### A screen of crystals that contain cadmium for a chosen elastic constant C13

Among 13 crystals that contain cadmium, we look for an elastic constant C13 of 30.4 GPa, give or take 1.0 GPa. The candidates are calculated one after another using PBE in VASP 6.6.1. For each candidate, the mean nearest-neighbour distance is known from earlier calculations and appears below.

| candidate | structure | mean nearest-neighbour distance (Å) |
|---|---|---|
| MgCd3Te2S2 | P3m1 | 2.633 |
| CdHg2Se3 | P3m1 | 2.703 |
| Cd2SeS | P-4m2 | 2.606 |
| HfAl2CdO6 | P-3m1 | 1.922 |
| SrAlCdSi2 | P3m1 | 2.730 |
| BaCd2Sb2 | P-3m1 | 3.056 |
| CdZnS2 | P3m1 | 2.412 |
| Ca2ZnCdS4 | P4/mmm | 2.772 |
| Cd3Hg2Te5 | R3m | 2.871 |
| MnCdS2 | P-3m1 | 2.652 |
| Cd2SeS | P3m1 | 2.600 |
| HgCdTe2 | R3m | 2.872 |
| CaCd2P2 | P-3m1 | 2.713 |

Earlier results give us a hint for crystals that contain cadmium. Those whose mean nearest-neighbour distance is larger mostly have an elastic constant C13 that is lower, so we pick candidates with that in mind.

First up is Cd2SeS (P-4m2). Its elastic constant C13 is 43.2 GPa.

With the result above the target, the next choice is CaCd2P2, which has a larger mean nearest-neighbour distance of 2.713 Å. Its result is 30.5 GPa.

That meets the target of 30.4 GPa, and this crystal is the one we were after.